This report tracks a search for the biaxial strain in the (110) plane that brings the strain normal to the plane of TiAl8NiCu2 (P422) to -1.74 % within 0.20 %, using PBEsol in VASP. Calculations can be run at -2.4, -1.2, +1.2 and +2.4 % and at no other settings.

The first result, at -2.4 %, is 2.60 %.

It is known that a crystal that is stretched in a plane usually gets thinner across it. With the value too high, the next setting is -1.2 %, and it gives 1.34 %.

A straight line through the last two results meets the target at about +1.7 %, so we run at the nearest available setting, +1.2 %, and get -1.32 %.

The last step moved toward the target without reaching it. At +2.4 %, further on, the result is -2.39 %.

The target of -1.74 % lies between the results for +1.2 % and +2.4 %, which are neighbouring settings, but neither result is within tolerance. The closest is +1.2 %, with -1.32 %. A straight line between the two results reaches the target at about +1.7 %.

All runs described above, in the order made:

\begin{tabular}{lr}
\hline
strain (\%) & normal strain (\%) \\
\hline
-2.4 & 2.60 \\
-1.2 & 1.34 \\
1.2 & -1.32 \\
2.4 & -2.39 \\
\hline
\end{tabular}